### Selecting a crystal by formation energy from a set of crystals that contain lanthanum

Consider 14 crystals that contain lanthanum. Using PBEsol in VASP 6.6.1, we calculate the formation energy candidate by candidate until one reaches -2.12 eV/atom within 0.10 eV/atom. For each candidate, the mean nearest-neighbour distance has been calculated before, and we gather these values in the table below.

| candidate | structure | mean nearest-neighbour distance (Å) |
|---|---|---|
| LaScIn6 | P4/mmm | 3.176 |
| LaAuSe2 | Pnnm | 2.578 |
| La2Zn6SiPb3 | P-6m2 | 2.810 |
| La3Rh3SnSb2 | Amm2 | 2.885 |
| SrLaCd4 | F-43m | 3.170 |
| LaCeH4 | R-3m | 2.348 |
| LaTaO4 | Cmc2_1 | 2.021 |
| LaCdCuPd | F-43m | 2.968 |
| LaMg2PO2 | I4/mmm | 2.280 |
| LaBi2 | Cmmm | 3.317 |
| LaPtSb | half-Heusler | 2.928 |
| LaYAu2Bi4 | P4mm | 3.108 |
| Sr3LaTa3O12 | R3m | 2.058 |
| LiLaVAs2 | Pmmm | 2.664 |

Earlier results give a useful hint here. For crystals that contain lanthanum, a larger mean nearest-neighbour distance mostly goes together with a higher formation energy, so we can use the mean nearest-neighbour distance of each candidate to guide the choice.

1. Beginning with SrLaCd4, we find -0.32 eV/atom.
2. We are above the target and therefore move to a smaller mean nearest-neighbour distance. For LaAuSe2, at 2.578 Å, we find -1.22 eV/atom.
3. The value lies above the target, so the next candidate should have a smaller mean nearest-neighbour distance. We take LaCeH4, with 2.348 Å, and obtain -0.59 eV/atom.
4. The result for LaCeH4 moved away from the target, against the rule of thumb, so the mean nearest-neighbour distance is not all that counts. We continue the search. We are above the target and therefore move to a smaller mean nearest-neighbour distance. For LaTaO4, at 2.021 Å, we find -3.33 eV/atom.
5. From a linear estimate through the last two results, the target should lie at a mean nearest-neighbour distance near 2.165 Å. Of the candidates still open, Sr3LaTa3O12 at 2.058 Å is nearest. It gives -3.17 eV/atom.
6. We are below the target and therefore move to a larger mean nearest-neighbour distance. For LaMg2PO2, at 2.280 Å, we find -2.13 eV/atom.

With this result the search ends, since the crystal matches the target of -2.12 eV/atom.